## Finding the uniaxial strain along z that gives SnTe (rock salt) a chosen volume per atom

We seek the uniaxial strain along z at which SnTe (rock salt) has a volume per atom of 33.09 Å³, within 0.06 Å³. The calculations use PBE in the unnamed plane-wave code. The search is limited to the settings 0, +0.88, +2.01 and +2.79 %.

A run at +2.01 % comes first. It returns 33.57 Å³. The value so far is too high. We know that stretching a crystal usually gives it more volume. The next setting is therefore 0 %. It gives 32.91 Å³. The linear estimate from the last two runs is about +0.55 %. We run the nearest setting, +0.88 %. The result is 33.20 Å³. No available setting meets the target of 33.09 Å³. It falls between the results for 0 % and +0.88 %. These two settings are neighbours. Neither is close enough. The nearer one is +0.88 % at 33.20 Å³. Linear interpolation puts the target near +0.55 %.

All runs from the steps above are collected below in the order in which they were made.

```
strain (%),volume per atom (Å³)
2.01,33.57
0,32.91
0.88,33.20
```